The 16 films with (010) faces considered here are calculated one at a time with HSE03 in VASP 6.6.1, until one gives an ionisation energy of 4.498 eV within 0.200 eV. Structural relaxation had been carried out earlier with PBE.

Earlier calculations give the band gap of every candidate, as set out in the following table.

```
candidate        crystal structure              film  band gap (eV)
ZrHfO4(010)                   Pmmn             3.6 Å            5.0
SiO2(010)                   Pna2_1            14.3 Å            5.2
Ge2TeS(010)                     Cm             6.0 Å            1.1
ZrTiO4(010)               P2_12_12            12.8 Å            4.0
GaIn2SbAs2(010)               Imm2            13.1 Å            0.9
Ba2Sn(010)                    Pnma            11.4 Å            0.3
SiGeN2O(010)                    Cm             6.0 Å            2.8
TiGeO4(010)                   Cmmm            16.3 Å            2.3
AlAgSeS(010)                    Cc             4.2 Å            3.5
SiGe(010)                     Imm2  17.8 Å, H-capped            1.3
HfO2(010)                   P2_1/c            10.4 Å            2.7
SiGe5(010)                    Imm2  18.2 Å, H-capped            1.0
Sc2GeTe3Se(010)               Imm2             8.8 Å            1.0
Ba3Cd2Sb4(010)                C2/m             4.9 Å            0.9
TeO2(010)               P2_12_12_1             5.1 Å            4.0
Al2In3As4P(010)                 Cm             4.2 Å            2.3
```

The choice is guided by earlier results for films with (010) faces, in which a larger band gap is mostly accompanied by a higher ionisation energy.

The first calculation, for SiO2(010), yields 9.121 eV.

With the result above the target, SiGe(010) follows, having a band gap of 1.3 eV, which is smaller. Its result is 4.751 eV.

Drawing a straight line through the two latest results gives a band gap of roughly 1.1 eV. Ge2TeS(010), with 1.1 eV, is nearest among those remaining and returns 5.256 eV.

Ge2TeS(010) does not follow the expected tendency: its result moves away from the target, so factors other than the band gap play a part. With the result above the target, Ba2Sn(010) follows, having a band gap of 0.3 eV, which is smaller. Its result is 2.451 eV.

With the result below the target, SiGe5(010) follows, having a band gap of 1.0 eV, which is larger. Its result is 4.639 eV.

That result is within the tolerance, and this crystal is therefore the one sought.